Using PBEsol in the unnamed plane-wave code, runs at several settings of the share of Sn replaced by C are made until the longitudinal speed of sound of Si2Sn (Cm) lies within 0.2 km/s of 6.2 km/s. The available settings are limited to 0, 25, 50, 75 and 100 %.

The first run, at 75 %, gives 8.4 km/s. This lies above the target, and the direction is not yet known. The second run, at 100 %, gives 9.6 km/s. A straight line through the two latest runs meets the target at roughly 29 %. The next run is therefore at 25 %, the nearest available setting, giving 6.3 km/s. The target value 6.2 km/s is reached within the tolerance, which ends the search.